Searching over biaxial strain in the (0001) plane for a target maximum zone-centre phonon frequency without LO shift in ZnCdTeSe (P3m1)

At which biaxial strain in the (0001) plane does the maximum zone-centre phonon frequency without LO shift of ZnCdTeSe (P3m1) come to 296.2 cm⁻¹, within 0.5 cm⁻¹? I answered this with Stillinger-Weber calculations in LAMMPS. Runs can be done at -1, -0.5, 0, +0.5 and +1 % and at no other setting.

The first run, at 0 %, gave 301.3 cm⁻¹. The value is too high, and one run alone does not show the direction. A second run at +0.5 % gave 298.9 cm⁻¹.

Following a straight line through the last two runs leads to about +1.06 %. The nearest available setting, +1 %, gave 296.4 cm⁻¹. Since this lies within the tolerance, no further runs were needed. The search took three runs in total.